From 13 crystals that contain strontium, a crystal is to be identified whose band gap is 4.073 eV, within 0.100 eV. The band gap is obtained one candidate at a time from LDA calculations in FLEUR MaX-R8.1. The geometries used here come from a relaxation carried out beforehand with r2SCAN. The candidates are listed below together with their known mean atomic mass.

| candidate | mean atomic mass (u) |
|---|---|
| SrCu2P2 (I4/mmm) | 55.3 |
| Sr2TiNbO6 (P4/mmm) | 41.2 |
| Sr2TiSnO6 (P4/mmm) | 43.8 |
| BaSrTe2 (R-3m) | 120.0 |
| SrCuTeF (P4/nmm) | 74.4 |
| SrMg2Bi2 (P-3m1) | 110.8 |
| SrPdAs (P6_3/mmc) | 89.7 |
| SrSnO3 (I4/mcm) | 50.9 |
| Sr2Cl2O (Cmmm) | 52.4 |
| SrZn3Ga (I4mm) | 70.7 |
| Sr2HfTiO6 (I4/m) | 49.8 |
| Sr2SiO4 (I4/mmm) | 38.2 |
| Sr2NbAlO6 (Fm-3m) | 39.1 |

The choice is guided by earlier results for crystals that contain strontium: where the mean atomic mass is higher, the band gap mostly takes a smaller value.

For SrCu2P2, the first candidate, the calculation gives 0.000 eV. To raise the result, the search moves to a lower mean atomic mass: Sr2SiO4, with 38.2 u, gives 4.032 eV. The result matches the target of 4.073 eV within the tolerance, so this crystal is the one looked for, found after two runs.